This search determined the share of Zn replaced by Hg at which the density of ZnCd3S4 (Cm) equalled 5.4 g/cm³ within 0.1 g/cm³, using r2SCAN in VASP. At no setting other than 0, 33.3, 66.7 and 100 % was a run possible.

The run at 66.7 % came first and gave 5.2 g/cm³.

Because the value was too low and the direction of change was not yet known, 100 % was tried next, with a result of 5.4 g/cm³. This lay within the tolerance, and no further settings were tried.